## Which of the crystals that contain lanthanum has the wanted volume per atom

We look for a crystal among 10 crystals that contain lanthanum with a volume per atom of 23.4 Å³, to within 0.4 Å³. Each candidate is calculated separately, using AM05 in VASP 6.6.1. The table below lists the mean atomic mass of each candidate, which is already known.

| candidate | structure | mean atomic mass (u) |
|---|---|---|
| La3YO6 | P3m1 | 60.2 |
| LaTaO4 | I-4m2 | 64.0 |
| LaNi2P2 | I4/mmm | 63.6 |
| LaNbO4 | P-4m2 | 49.3 |
| LaCuPO | P4/nmm | 62.4 |
| CaLa2MnO6 | R-3 | 46.9 |
| La4Se3S2O2 | Amm2 | 80.8 |
| SrLa2TiO6 | R32 | 50.9 |
| LaScAl2O6 | P4/mmm | 33.4 |
| LaNiPO | P4/nmm | 61.1 |

Earlier results for crystals that contain lanthanum show that those with a higher mean atomic mass mostly have a larger volume per atom. This guides which candidate to try next.

Our first calculation, for LaNi2P2, gives a volume per atom of 14.8 Å³.

The target lies above this result, so the search continues with La4Se3S2O2, which has a higher mean atomic mass of 80.8 u. It yields 24.7 Å³.

Since the value is too high, we pick LaTaO4, whose mean atomic mass is lower at 64.0 u. The calculation gives 16.0 Å³.

At this point the search has run out of useful candidates. Based on what we have computed and on the rule we followed, the wanted crystal should have its mean atomic mass somewhere between 64.0 u and 80.8 u. None of the remaining candidates does. The closest we came was La4Se3S2O2, with 24.7 Å³.